ZrHfC2 (R-3m): pressure required for a target lattice parameter c

The question is at which pressure the lattice parameter c of ZrHfC2 (R-3m) reaches 16.1066 Å, within 0.0100 Å. Calculations with SevenNet-l3i5 in SevenNet answer it. Calculations are available only at 0, 2.5, 5 and 10 GPa.

At 0 GPa, the first run yields 16.2267 Å. The value so far is too high. Since pressure usually shortens the lattice parameters, the next setting is 2.5 GPa, which gives 16.1672 Å. A linear estimate from the last two runs puts the target near 5.0 GPa. The closest setting available is 5 GPa, which gives 16.1102 Å. The result meets the target of 16.1066 Å within the tolerance, so the search stops here.